The search covers 11 crystals of space group Pm. The goal is an effective hole mass of 1.7 mₑ within 0.1 mₑ, calculated for each candidate in turn with PBEsol in GPAW 26.7.0. We start from known values. The next table gives the band gap of each candidate from earlier work.

```
candidate	band gap (eV)
Zn4TeSeS2	0.6
Al8As5P3	1.2
ZnCdCu4Si2Se8	0.4
Si3GeC2N8	1.7
LaScInBiO6	2.0
Al3GaInSb5	0.4
La2Lu2N3F3	1.2
ZrHfGeSnO8	2.0
Sb4SeS3I4	1.2
Mg2Zn2TeSe3	1.4
Mg3Zn3TeSe3S2	1.1
```

Past results for crystals of space group Pm guide the search. In these crystals a larger band gap mostly means a larger effective hole mass. The search begins with Al8As5P3. The calculation yields an effective hole mass of 0.3 mₑ. The value is too low. Next is ZrHfGeSnO8, whose band gap of 2.0 eV is larger, and the result is 1.7 mₑ. That matches the target of 1.7 mₑ, and the search ends after two runs.